A screen of crystals that contain cadmium for a target band gap

The question here is which of 10 crystals that contain cadmium has a band gap of 1.0 eV to within 0.1 eV. We calculate the band gap candidate by candidate with PBEsol, using SIESTA 5.4.2. The crystal structures had been relaxed with r2SCAN before these calculations.

The mean atomic mass of each candidate is already available, as the following table shows.

\begin{tabular}{lrr}
\hline
candidate & structure & mean atomic mass (u) \\
\hline
ZnCd4Se2S3 & R3m & 76.9 \\
Cd2GeSnAsP3 & P1 & 73.0 \\
AlCd2AgTe4 & Pm & 108.8 \\
Cd5SeS4 & R3m & 76.9 \\
Cd4SeS3 & P3m1 & 78.1 \\
Zn3Cd3Te4SeS & Pm & 96.2 \\
Cd2Ge & antifluorite & 99.1 \\
Mg4Cd3O7 & C2/m & 39.0 \\
Sr3Cd2O5 & Immm & 56.8 \\
CdSO4 & Cmcm & 34.7 \\
\hline
\end{tabular}

We are guided by earlier results for crystals that contain cadmium, in which a higher mean atomic mass mostly came with a smaller band gap.

1. We begin with Cd2Ge, whose band gap comes out at 0.0 eV.
2. To bring the result up, we pick a crystal with a lower mean atomic mass, namely Cd2GeSnAsP3 (73.0 u), and obtain 0.3 eV.
3. Being below the target, this calls for a candidate with a lower mean atomic mass. Sr3Cd2O5, at 56.8 u, gives 0.0 eV.
4. Against expectation, the value for Sr3Cd2O5 moved away from the target, so the mean atomic mass is only part of the picture. We continue nonetheless. Since the value is too low, the next candidate should have a lower mean atomic mass. We chose CdSO4, with 34.7 u, and found 3.0 eV.
5. This is too high, so we turn to a crystal with a higher mean atomic mass: Mg4Cd3O7, whose mean atomic mass is 39.0 u. It gives 1.0 eV.

This is within the tolerance of the target value, so this crystal is the one we were looking for, found after five runs.